Question: which of 11 crystals of two elements has a mean nearest-neighbour distance of 1.845 Å, within 0.030 Å? The mean nearest-neighbour distance is calculated with PET-MAD-S 1.6+D3(BJ) in UPET, one candidate at a time.

Known beforehand is the mean atomic mass of every candidate:

| candidate | mean atomic mass (u) |
|---|---|
| NaH (rock salt) | 12 |
| Ga2O3 (C2/m) | 37 |
| GaN (wurtzite) | 42 |
| MgC2 (C2/m) | 16 |
| SiC (P3m1) | 20 |
| TaN (I4_1md) | 97 |
| NbN (I4_1md) | 53 |
| In2S3 (R-3m) | 65 |
| BaCl2 (Pnma) | 69 |
| In2Se3 (Pnma) | 93 |
| ZnO (P4_2/mnm) | 41 |

Since earlier results for crystals of two elements mostly pair a higher mean atomic mass with a larger mean nearest-neighbour distance, the search is guided by the mean atomic mass.

The first candidate is In2S3. Its mean nearest-neighbour distance comes out as 2.574 Å. To lower the result, the next crystal has a lower mean atomic mass: MgC2, 16 u, giving 1.572 Å. A linear estimate puts the target at a mean atomic mass of about 29 u. Ga2O3, at 37 u, is the nearest remaining candidate and gives 1.858 Å. That is the crystal we were looking for, found after three runs.